The question is which share of Mo replaced by Ti brings the mean nearest-neighbour distance of Mo (bcc) to 2.851 Å, within 0.006 Å. Calculations with EAM in LAMMPS 22 Jul 2025 answer it. The available settings are limited to 0, 25, 50, 75 and 100 %.

At 75 % the result is 2.815 Å.

Too low. With one run the direction is unknown, so a second run is made at 25 %: 2.752 Å.

Wrong direction. The next run, at 100 %, gives 2.851 Å.

The target is 2.851 Å, and this result is within tolerance. The search ends after three runs.